To settle which thickness of a film with (11-20) faces yields a mean nearest-neighbour distance of 2.16 Å for ZrHfN2 (P-6m2), within 0.01 Å, a series of MACE-MPA-0 calculations was run in MACE 0.3.16. Runs are available at 4.8, 6.3, 7.9 and 9.5 Å and at no other settings.

A first calculation at 9.5 Å yields 2.20 Å.

The search began at the edge of the range, where the result turned out too high. That narrowed the options to settings on one side only, and the following run, with 7.9 Å, gives 2.18 Å.

Since the last step was on course but too small, the next run is placed further along, at 6.3 Å, and yields 2.16 Å.

The result sits close enough to the target to count as a hit, and the search finishes after three runs.